This entry searches 14 crystals of three elements for one with a minimum direct gap of 3.320 eV, allowing 0.100 eV. I calculate candidates in turn with PBE+D3, using VASP 6.6.1. Earlier calculations already give the volume per atom for every candidate. These values are collected in the following table.

```
candidate         structure  volume per atom (Å³)
AgGaS2                I-42d                  21.3
ZnSiN2                  R3m                  10.6
GaInS2               P6_3mc                  24.2
Na3ClO                Pm-3m                  18.1
Sr2CdP2                Ibam                  26.9
NaInSe2                R-3m                  23.9
Cd2TeS                P-4m2                  29.8
InAlSb2               P-4m2                  32.4
GaAlN2               Pmc2_1                  11.0
CsCaCl3    cubic perovskite                  32.0
Na3IO                 Pm-3m                  20.5
AlGa3O6                  R3                   9.6
Mg3Zn2O5             I4/mmm                   9.6
Mg4ZnO5                Immm                   9.5
```

Earlier results for crystals of three elements show that those with a larger volume per atom mostly have a smaller minimum direct gap. This guides the choice of the next candidate.

GaAlN2 is calculated first and gives 2.956 eV. Too low, so I pick Mg4ZnO5, whose volume per atom is smaller at 9.5 Å³. Its result is 3.547 eV. Above target. The next choice is ZnSiN2, with a larger volume per atom of 10.6 Å³, giving 0.661 eV. Below target. The next choice is AlGa3O6, with a smaller volume per atom of 9.6 Å³, giving 3.329 eV. That matches the target of 3.320 eV, and the search stops after four runs.